Our question: at what biaxial strain in the (001) plane does the volume per atom of NbAlPb2O6 (P4/mmm) reach 11.854 Å³, within 0.010 Å³? We answer it with LDA calculations in VASP 6.6.1. Keep in mind that we cannot pick any setting we like. Runs exist for 0, +0.5, +1 and +1.5 % and nothing else.

We start at +0.5 %. The result is 11.929 Å³. So far the value is too high. Since stretching a crystal usually gives it more volume, the search moves to 0 %. That run gives 11.855 Å³. This is close enough to the target of 11.854 Å³. We stop here.